Finding a crystal with a given minimum direct gap among crystals of space group Pmn2_1

Here we search for a minimum direct gap of 0.924 eV, within 0.050 eV, among 13 crystals of space group Pmn2_1. Candidates are calculated one at a time with rev-vdW-DF2 in VASP 6.6.1.

The following table shows the volume per atom for all candidates, known from earlier calculations.

```
candidate  volume per atom (Å³)
PbO                      19.076
SnO                      19.035
SiPbS2F2                 20.573
MgPbF4                   13.087
GeO                      16.052
Mo2TeS3                  19.923
Sn2PF                    24.038
Ge2NCl                   17.783
Ge2IN                    21.556
Ge2PBr                   23.425
W2TeSe3                  21.860
SnPbO2                   18.976
Ge2AsF                   20.622
```

We pick candidates with one trend in mind. In earlier results for crystals of space group Pmn2_1, a larger volume per atom mostly came with a smaller minimum direct gap.

Our first run is for W2TeSe3, which gives 1.015 eV. Since we are above the target, we move to a larger volume per atom and try Ge2PBr, with a volume per atom of 23.425 Å³. This gives 1.173 eV. With Ge2PBr, the result moved the wrong way. The rule of thumb does not always hold, so other things besides the volume per atom matter. The search continues. We need a lower result, which points to a larger volume per atom. Sn2PF, with 24.038 Å³, gives 0.933 eV. The calculation for Sn2PF gives 0.933 eV, which meets the target. We needed three runs.